For SiGe (Imm2), the biaxial strain in the (010) plane that gives a mean nearest-neighbour distance of 2.3960 Å, within 0.0008 Å, is sought with PBEsol calculations in VASP. Available settings for runs: -0.5, 0, +0.5 and +1 %, and none in between.

At 0 %, the result is 2.3911 Å.
So far the result is too low, and stretching a crystal usually moves its atoms apart. The search therefore moves to +1 %: 2.4008 Å.
A linear estimate from the last two runs puts the target near +0.51 %. The closest setting, +0.5 %, yields 2.3962 Å.
This is within tolerance of the target, 2.3960 Å, and the search ends after three runs.